This section follows a search for the share of Ta replaced by Zr that brings the Debye temperature of TaC (rock salt) to 598 K, with a tolerance of 9 K, based on PET-OMAD-S runs in UPET. Runs are available at 0, 25, 50, 75 and 100 % and at no other settings, which means the setting in question can only be one of these.

The first run, at 100 %, gives 648 K.

With the first run placed at an extreme setting and its result too high, the remaining choices all lay on one side of it. The search therefore continued with 75 %, and the result there was 618 K.

From a straight line through the last two runs, the target should be reached at about 58 %. The next run is therefore made at 50 %, the nearest setting available, and gives 571 K.

Although 598 K falls between the results of the adjacent settings 50 % and 75 %, neither lies within the tolerance, so the search ends without a match. The best available setting is 75 %, giving 618 K, and interpolating linearly between the two results gives about 64 %.